Which of 12 crystals with the cubic perovskite structure has a volume per atom of 35.7 Å³, within 0.9 Å³? Candidates are calculated one after another with optB88-vdW in SIESTA 5.4.2.

Below, the candidates appear with their mean atomic mass, which is known in advance.

| candidate | mean atomic mass (u) |
|---|---|
| YAlO3 | 33 |
| CaSnO3 | 41 |
| BaZrO3 | 55 |
| CaTiO3 | 27 |
| CsHgBr3 | 115 |
| KHgBr3 | 96 |
| KNbO3 | 36 |
| SrSnO3 | 51 |
| BaTiO3 | 47 |
| KCdCl3 | 52 |
| TaPbO3 | 87 |
| TlHgBr3 | 129 |

In earlier results for crystals with the cubic perovskite structure, crystals whose mean atomic mass is higher mostly had a larger volume per atom. The search follows this rule within the family. The first candidate is CaTiO3, with a volume per atom of 11.6 Å³. The value is below the target. A candidate with a higher mean atomic mass, CsHgBr3 at 115 u, gives 35.3 Å³. The search ends here, since this crystal meets the target of 35.7 Å³.